**Identification of a crystal with a given band gap among crystals that contain selenium**

Among 13 crystals that contain selenium, one with a band gap of 0.858 eV, within 0.060 eV, was sought. The band gap was calculated for one candidate at a time with VASP at the MS0 level. Values of formation energy from earlier calculations are collected below for all candidates.

| candidate | structure | formation energy (eV/atom) |
|---|---|---|
| HfTiSe4 | P2_1 | -1.12 |
| InSe | I4/mmm | -0.44 |
| AlSe | I4/mmm | -0.62 |
| HgSe | zinc blende | -0.23 |
| HfSe2 | P2_1/c | -1.24 |
| Al2AgAsSe2 | I-4m2 | -0.64 |
| Na2ZnSnSe3S | Cm | -0.79 |
| InCd2AuSe4 | I-42m | -0.44 |
| NaInCd2Se4 | I-42m | -0.75 |
| Na2MgSnSe3S | Cm | -0.99 |
| LiInCd2Se4 | I-42m | -0.79 |
| GeSnSeS | R3m | -0.23 |
| As2SeO2 | I4/mmm | -0.50 |

For crystals that contain selenium, it was found earlier that the band gap is mostly smaller where the formation energy is higher. This trend is used in selecting candidates.

1. For HfTiSe4, calculated first, the result was 0.470 eV.
2. A result below the target was obtained, so HfSe2 was selected, having a lower formation energy of -1.24 eV/atom. The calculation gave 0.831 eV.

The target of 0.858 eV is thus met within the tolerance, and the search is concluded after two runs.